**Search over biaxial strain in the (001) plane for a target mean nearest-neighbour distance of ZnHg3Te4 (P-4m2)**

For ZnHg3Te4 (P-4m2), I searched for the biaxial strain in the (001) plane that brings the mean nearest-neighbour distance to 2.762 Å ± 0.001 Å. All runs used Stillinger-Weber in LAMMPS 22 Jul 2025. My runs are restricted to a fixed set of settings, namely -1.2, 0, +1.2 and +2.4 %.

I started at 0 % and obtained 2.743 Å. The value so far is too low. Since stretching a crystal usually moves its atoms apart, I moved to +2.4 %, which gave 2.762 Å. The result lies within the tolerance of the target, so no further runs are needed.